# Matching a wanted minimum direct gap within crystals that contain selenium

The task is to find a minimum direct gap of 1.69 eV, within 0.09 eV, among 9 crystals that contain selenium. Candidates are calculated one at a time using r2SCAN+D3(BJ)-ATM in the unnamed plane-wave code.

The table below lists the mean atomic mass of each candidate, which is already known:

| candidate | mean atomic mass (u) |
|---|---|
| Ga2Tl2Se3S (P3m1) | 102.1 |
| Zn4TeSe3 (P3m1) | 78.3 |
| Mg2SeS (P-4m2) | 39.9 |
| MgCd2SeS2 (P3m1) | 65.4 |
| GaSe (R3m) | 74.3 |
| ZrHf2Se6 (R-3) | 102.4 |
| LaAgSeO (P3m1) | 85.4 |
| WSeS (C2/m) | 98.3 |
| Al4Se3S (P3m1) | 47.1 |

Candidates are chosen using a trend seen in earlier results for crystals that contain selenium. Those with a higher mean atomic mass mostly show a smaller minimum direct gap.

The first candidate is Mg2SeS, and its minimum direct gap comes out as 3.52 eV.

Since the value is above the target, we turn to LaAgSeO, with a higher mean atomic mass of 85.4 u. It returns 0.30 eV.

Linear estimate from the last two results: a mean atomic mass of about 65.8 u. The nearest remaining candidate, MgCd2SeS2 at 65.4 u, gives 1.69 eV.

This is within the tolerance, so this crystal is the one sought.